Among 11 crystals of four elements, we looked for one with a transverse speed of sound of 1.7 km/s, within 0.1 km/s. The transverse speed of sound was calculated with PET-OMat-S in UPET 0.3.1, candidate by candidate.

The volume per atom of every candidate was already known from earlier calculations. Here they are.

```json
[
  {"candidate": "Cr2W2P3N (P3m1)", "volume per atom (Å³)": 12.633},
  {"candidate": "Ca6PbBiN2 (Fm-3m)", "volume per atom (Å³)": 23.837},
  {"candidate": "AlInAu2O4 (R-3m)", "volume per atom (Å³)": 13.303},
  {"candidate": "BaZrPI (R3m)", "volume per atom (Å³)": 29.641},
  {"candidate": "ZrHf2CN2 (P3m1)", "volume per atom (Å³)": 12.157},
  {"candidate": "Zr2Ti2VN5 (R3m)", "volume per atom (Å³)": 10.458},
  {"candidate": "Zn3CdHg2S6 (P1)", "volume per atom (Å³)": 23.209},
  {"candidate": "In4SbAs2P (Pmm2)", "volume per atom (Å³)": 30.398},
  {"candidate": "V2MnCoSb2 (R3m)", "volume per atom (Å³)": 16.494},
  {"candidate": "K4CdAsP (R3m)", "volume per atom (Å³)": 38.167},
  {"candidate": "Cs2NaInF6 (Fm-3m)", "volume per atom (Å³)": 18.618}
]
```

Earlier results for crystals of four elements showed a pattern. Those with a larger volume per atom mostly had a lower transverse speed of sound. This guided the choice.

The first candidate was BaZrPI. Its transverse speed of sound came out as 2.0 km/s. Above the target. A crystal with a larger volume per atom was needed. We took In4SbAs2P (30.398 Å³), which gave 2.2 km/s. The value for In4SbAs2P went the wrong way. Volume per atom did not explain everything. We kept searching. Because the last result is too high, we move to K4CdAsP, whose volume per atom of 38.167 Å³ is larger. The calculation yields 1.8 km/s. That was within the tolerance, so this crystal was the one sought. No more crystals were tried.